Among 9 crystals that contain arsenic, one is to be found whose band gap equals 1.586 eV within a tolerance of 0.070 eV. The candidates are calculated one after another, with MS2 in GPAW 26.7.0.

Values of mean atomic mass, already available for all candidates, are listed here.

| candidate | structure | mean atomic mass (u) |
|---|---|---|
| SnAs | rock salt | 96.8 |
| In2SbAs | P3m1 | 106.6 |
| Al3AsP2 | P3m1 | 36.3 |
| Ga3AsP2 | P3m1 | 57.7 |
| AlGaInAsP2 | Pmm2 | 58.1 |
| AlAs | zinc blende | 51.0 |
| Al2SbAs | P3m1 | 62.7 |
| Ga2AsP | P3m1 | 61.3 |
| Ga2SbAs | P3m1 | 84.0 |

Among crystals that contain arsenic, a higher mean atomic mass has mostly been found to go with a smaller band gap. The choice of candidates is guided accordingly. The first candidate chosen is In2SbAs. Its band gap is calculated as 0.000 eV. This is too low, so a crystal with a lower mean atomic mass is taken next: Ga2AsP, whose mean atomic mass is 61.3 u. It gives 1.256 eV. A straight line through the last two results puts the target at a mean atomic mass of about 49.4 u. Of the remaining candidates, AlAs comes nearest (51.0 u), and it gives 1.802 eV. A straight-line estimate gives a mean atomic mass of approximately 55.1 u for the target. Of the candidates left, Ga3AsP2 lies nearest, at 57.7 u, and a value of 1.628 eV is found. This result is within the tolerance of the target, so the search among the crystals is complete.